Calculations with PBEsol, carried out in VASP, were used to determine the biaxial strain in the (100) plane at which the in-plane stress of Si3Ge (P-4m2) equals 2.92 GPa within 0.60 GPa. The search is restricted to the computed settings, namely -3, -1.5, +1.5 and +3 %.

The run at +3 %, the first of the series, gives 5.43 GPa. As more stretching needs more tensile stress, and the value obtained so far was too high, the search continued with -1.5 %. The result was -3.00 GPa. A straight line through the last two runs reaches the target at about +1.7 %. The nearest available setting is +1.5 %, which gives 2.83 GPa. The result is close enough to 2.92 GPa, so no further runs are needed. The search took three runs.